This entry follows a search through 9 crystals that contain indium for a band gap of 0.46 eV, within 0.02 eV. Each candidate is calculated in turn with WC, using SIESTA 5.4.2. All geometries were relaxed with r2SCAN first, and the values here were calculated on those.

The candidates and their known values of mean atomic mass are listed below.

```
candidate          mean atomic mass (u)
GaIn3As4 (R3m)                    89.23
YGaInN3 (Imm2)                    52.58
AlIn2BN4 (I-4)                    40.43
GaIn3Sb4 (R3m)                   112.65
AlIn3As2P2 (R3m)                  72.90
Al2In4PN5 (P3m1)                  51.19
Sc2GaInN4 (Cmmm)                  41.31
GaIn3P4 (R3m)                     67.26
Al2In4Sb5P (P3m1)                 96.08
```

Among crystals that contain indium, a higher mean atomic mass has mostly gone with a smaller band gap in earlier results, and the search uses that as a guide.

The first candidate is GaIn3As4, with a band gap of 0.00 eV. Since that is too low, we pick GaIn3P4, whose mean atomic mass is lower at 67.26 u. Its result is 0.53 eV. From the last two results, a straight line suggests a mean atomic mass of roughly 70.16 u. We try AlIn3As2P2 (72.90 u), the nearest remaining, and get 0.46 eV. That fits, so the search stops with this crystal.